**GaNi2Sb (Pmn2_1): the strain along [001] under uniaxial stress that gives a wanted volume per atom**

At which strain along [001] under uniaxial stress does the volume per atom of GaNi2Sb (Pmn2_1) reach 14.864 Å³, within 0.010 Å³? Calculations with PBEsol in VASP answer this. The calculations are limited to -1.2, 0, +1.2 and +2.4 %.

Starting at 0 %, we obtain 14.757 Å³. Because stretching a crystal usually gives it more volume, a result that is too low points to +2.4 %. That run gives 14.892 Å³. The target lies between the results at 0 % and +2.4 %, so the next run is at +1.2 %. It gives 14.824 Å³. The target of 14.864 Å³ falls between the results for +1.2 % and +2.4 %, two adjacent settings, and neither result is within tolerance. So no setting fits. The closest is +2.4 % (14.892 Å³), and a straight line between the two meets the target at roughly +1.9 %.